**Search among crystals of space group P3m1 that contain antimony for a target density**

The question for this part of the work was which of 12 crystals of space group P3m1 that contain antimony reaches a density of 8.87 g/cm³, within 0.20 g/cm³. We answered it with PET-OMat-S calculations in UPET, one candidate after another.

The following table lists the candidates together with their mean atomic mass, known in advance.

| candidate | mean atomic mass (u) |
|---|---|
| In2SbP | 95.6 |
| Al2B2SbN3 | 29.9 |
| Mn3PtRu2Sb3 | 103.0 |
| GaIn2Sb2P | 95.6 |
| NiPdBiSb | 124.0 |
| Ga3SbAs2 | 80.1 |
| Ga8Sb3As4N | 77.3 |
| Al8Sb3As4N | 55.9 |
| In2BSb2As | 93.1 |
| Ga2InSb2As | 95.5 |
| Al4In4Sb5As3 | 87.5 |
| In8Sb3As4N | 99.8 |

The selection was guided by the trend seen earlier for crystals of space group P3m1 that contain antimony, in which a higher mean atomic mass mostly comes with a higher density. We began with NiPdBiSb and obtained a density of 10.11 g/cm³. This is too high, so we turned next to a crystal with a lower mean atomic mass, namely Mn3PtRu2Sb3, whose mean atomic mass is 103.0 u. It gave 8.95 g/cm³. This brought the search to an end after two runs: Mn3PtRu2Sb3 gives 8.95 g/cm³, as close to 8.87 g/cm³ as required.